Calculations with PBEsol, carried out in the unnamed plane-wave code, are used to find the strain along [010] under uniaxial stress at which La2Fe3Ru3Si4 (P2/m) has a mean nearest-neighbour distance of 2.4713 Å, to within 0.0004 Å. At settings other than -1.5, -1, -0.5 and 0 %, no runs could be done.

At 0 %, the first calculation yields 2.4792 Å. The current result is too high, and stretching a crystal usually moves its atoms apart. This fixes the side on which the next setting is chosen. At -1 % the calculation gives 2.4736 Å. A linear estimate from the last two results places the target near -1.41 %. The run is made at -1.5 %, the closest available setting, and yields 2.4711 Å. The result therefore agrees with the target of 2.4713 Å within the tolerance, and no further run is needed.

The runs are summarized below in the order in which they were performed.

| strain (%) | mean nearest-neighbour distance (Å) |
|---|---|
| 0 | 2.4792 |
| -1 | 2.4736 |
| -1.5 | 2.4711 |